Screening of crystals that contain niobium with respect to formation energy

Among 15 crystals that contain niobium, the one with a formation energy of -2.5465 eV/atom, within 0.1000 eV/atom, was sought. The formation energy was calculated for one candidate at a time at the PBEsol level with CP2K. The table below summarizes the mean atomic mass of the candidates, which was known prior to the search.

| candidate | structure | mean atomic mass (u) |
|---|---|---|
| Nb2SnC | P6_3/mmc | 79.13 |
| NbMo2 | CdI2 type | 94.94 |
| Nb3Mo5 | C2/m | 94.81 |
| KNaTaNbO6 | F-43m | 43.19 |
| Ta2NbVO8 | Imm2 | 52.81 |
| TiNbSiGe | Pmmm | 60.37 |
| NbMo | Cmmm | 94.43 |
| NbGe2B | R3m | 62.24 |
| LiNbO2 | P6_3/mmc | 32.96 |
| TaNbPC | P-6m2 | 79.21 |
| YNbO4 | C2/c | 40.97 |
| Rb3NbO8 | I-42m | 39.78 |
| TaNbAg2O6 | R-3 | 58.56 |
| KLiTaNbO6 | C2 | 41.59 |
| NbAgS3 | R3 | 59.39 |

Among crystals that contain niobium, a higher mean atomic mass has been found in earlier results to go mostly with a higher formation energy, and the selection was guided accordingly.

The search was started with TiNbSiGe, giving -0.4200 eV/atom. As the value was too high, LiNbO2 was taken next because of its lower mean atomic mass of 32.96 u. A value of -2.4862 eV/atom was obtained. This crystal is therefore the one that was sought, and the search was ended.